Volume per atom of InSbS4 (Cmmm) as a function of pressure

Calculations with PBEsol in GPAW were used to find the pressure giving InSbS4 (Cmmm) a volume per atom of 22.0 Å³, within 0.1 Å³. The set of settings was fixed in advance at 0, 2, 4, 6 and 8 GPa, so runs could be made at these values only.

At 0 GPa, the first run gave 23.3 Å³.

So far the value had been too high. It is known that pressure lowers the volume per atom. On that basis 4 GPa was chosen next, and it gave 22.0 Å³. With this the target was reached within the tolerance. The search took two runs in total.